At which pressure does the lattice parameter a of Si2GeSnO8 (Cmmm) come to 5.999 Å, within 0.007 Å? Calculations with PBEsol in VASP 6.6.1 answer this. No values are stored for settings other than 0, 5, 10, 15 and 20 GPa.

First, at 15 GPa: 6.030 Å. So far the result is too high, and pressure usually shortens the lattice parameters. This points to 20 GPa as the next setting. It gives 5.998 Å. With the target of 5.999 Å met within the tolerance, the search ends.